Using MACE 0.3.16 with MACE-MPA-0, I searched for the pressure at which the change in volume per atom of Cu2Ag3AuSn2 (Amm2) comes to -13.4 %, within 0.5 %. For this check, the available settings are 5, 10, 15 and 20 GPa, so the answer has to come from one of those.

Run 1 at 20 GPa comes out at -14.2 %. First run: an extreme setting, and the value is too low. There is nothing further out in that direction, so the search moves the other way. 15 GPa gives -11.9 %. This search ends without a match. The target, -13.4 %, falls between the results for the neighbouring settings 15 GPa and 20 GPa, and neither is close enough. 20 GPa comes nearest, with -14.2 %. A linear estimate puts the target at roughly 18.3 GPa.